At which strain along [100] under uniaxial stress does LiBi (P4/mmm) attain a Fermi velocity of 13.450 ×10⁵ m/s, within 0.030 ×10⁵ m/s? The question was addressed by a series of PBEsol calculations in SIESTA. Runs can be carried out at 0, +0.8, +1.6 and +2.4 % and at no other settings.

The search was started at 0 %, where a value of 13.774 ×10⁵ m/s was obtained.
The first run was made at the extreme end of the available settings, and its result was too high. Only settings on one side therefore remain, and +0.8 % was taken next. It gave 13.629 ×10⁵ m/s.
A linear estimate from the last two results places the target near +1.79 %. The closest available setting is +1.6 %, which gave 13.433 ×10⁵ m/s.
This is within the tolerance of the target, and the search was ended after three runs.